For TiW (Cmmm), the biaxial strain in the (010) plane that brings the maximum zone-centre phonon frequency without LO shift to 229 cm⁻¹ within 1 cm⁻¹ was sought through calculations with PET-OMAD-S in UPET. The settings available for the runs are limited to 0, +1, +2 and +3 %.

Initially, a value of 235 cm⁻¹ was obtained at 0 %.

With the first run placed at the end of the range and its value found to be too high, the settings on one side were excluded. The calculation at +2 % followed and gave 224 cm⁻¹.

A straight line through the last two runs reaches the target at about +1.1 %. The nearest available setting, +1 %, gave 228 cm⁻¹.

This result is within the tolerance, so the search was concluded.

The runs described above are listed in the following table in the order in which they were performed.

| strain (%) | max. phonon at Γ, no LO shift (cm⁻¹) |
|---|---|
| 0 | 235 |
| 2 | 224 |
| 1 | 228 |